For CsGaS2 (C2/c), which share of Cs replaced by Rb gives a density of 3.372 g/cm³ within 0.020 g/cm³? Calculations with PBE+D3 in SIESTA answer this. The run grid is fixed at 0, 25, 50, 75 and 100 %. Points between these settings cannot be run.

At 0 %, the first calculation gives 3.448 g/cm³. Too high on the first run, which used an end setting. The remaining settings all lie on one side. Next: 25 %. Result: 3.366 g/cm³. This is within the tolerance. The search ends after two runs.